Pressure needed to reach a target lattice parameter c for AlB3N4 (P-6m2)

Sought here is the pressure that gives AlB3N4 (P-6m2) a lattice parameter c of 12.89 Å within 0.03 Å. The values come from optB86b-vdW in VASP. At settings other than 0, 0.5, 1 and 1.5 GPa, no runs can be done.

First run: 0 GPa, giving 13.41 Å. The value so far is too high. Since pressure usually shortens the lattice parameters, the next run moves to 0.5 GPa, which gives 13.21 Å.

Drawing a straight line through the last two points puts the target near 1.30 GPa, so 1.5 GPa comes next and gives 12.89 Å. This falls within the tolerance, so the search for 12.89 Å ends with three runs.